### Exercise: screening crystals of space group P-3m1 by density of states near the Fermi level

The task is to find, among 11 crystals of space group P-3m1, one whose density of states near the Fermi level is 0.218 states/eV per atom to within 0.030 states/eV per atom. Each candidate is calculated in turn with rVV10 in VASP.

Earlier calculations give the mean nearest-neighbour distance of each candidate, listed in the table below.

| candidate | mean nearest-neighbour distance (Å) |
|---|---|
| FeCo2 | 2.49 |
| Ni2IrSi6 | 2.38 |
| InHgB2C2 | 2.03 |
| V2Ge2Te5 | 2.87 |
| NbSnSe2S2 | 2.63 |
| VSnS4 | 2.51 |
| Sr2Bi2Te5 | 3.22 |
| ReSnSe2S2 | 2.60 |
| TiVS4 | 2.41 |
| CoNi2Si6 | 2.33 |
| WSnSe2S2 | 2.60 |

We can be guided by a trend seen before in crystals of space group P-3m1: those with a larger mean nearest-neighbour distance mostly have a higher density of states near the Fermi level.

A calculation for ReSnSe2S2 comes first and yields 0.558 states/eV per atom. Too high. We therefore choose Ni2IrSi6, whose mean nearest-neighbour distance is smaller (2.38 Å), and find 0.301 states/eV per atom. From a straight line through the last two results we estimate a mean nearest-neighbour distance of 2.31 Å. The nearest candidate left is CoNi2Si6, with 2.33 Å, giving 0.225 states/eV per atom. Since this crystal meets the target, the search is finished after three runs.